Among 9 films that contain barium, we search for one with an ionisation energy of 4.94 eV within 0.08 eV, calculating each candidate separately with HSE06 in VASP. The calculations used crystal structures that had been relaxed beforehand with PBEsol. The table below lists the band gap of every candidate, taken from earlier calculations.

| candidate | crystal structure | film | band gap (eV) |
|---|---|---|---|
| BaS(110) | rock salt | 6.7 Å | 2.019 |
| Ba2PtH6(110) | Cmce | 5.4 Å | 2.940 |
| BaIF(100) | P4/nmm | 6.9 Å | 4.071 |
| BaNiO3(11-20) | P6_3mc | 11.2 Å | 2.674 |
| BaTiSe3(11-20) | P3m1 | 9.0 Å | 1.506 |
| BaSrTe2(110) | – | 9 Å, Ba at the surface | 2.261 |
| Ba2Sn(010) | Pnma | 11.1 Å | 0.480 |
| Ba3GaN3(0001) | – | 8 Å, Ga at the surface | 1.379 |
| BaCdAsF(100) | P4/nmm | 8.8 Å | 1.622 |

Among films that contain barium, a larger band gap has mostly come with a higher ionisation energy in earlier results. The search used this to decide which candidate to try.

The first calculation, for Ba2Sn(010), gives 2.52 eV. The value lies below the target. The next candidate, BaNiO3(11-20), has a larger band gap of 2.674 eV and gives 6.41 eV. A straight line through the last two results suggests a band gap near 1.845 eV. Of those remaining, BaS(110) (2.019 eV) is closest, and it gives 3.99 eV. A linear estimate from the last two results points to a band gap of about 2.276 eV. The closest remaining candidate is BaSrTe2(110), with 2.261 eV, which gives 4.38 eV. The closest result in this search was 4.38 eV for BaSrTe2(110). Based on the rule used and on all results so far, the wanted crystal needs a band gap between 2.261 eV and 2.674 eV, and none of the remaining candidates has one. The search therefore ends without finding it.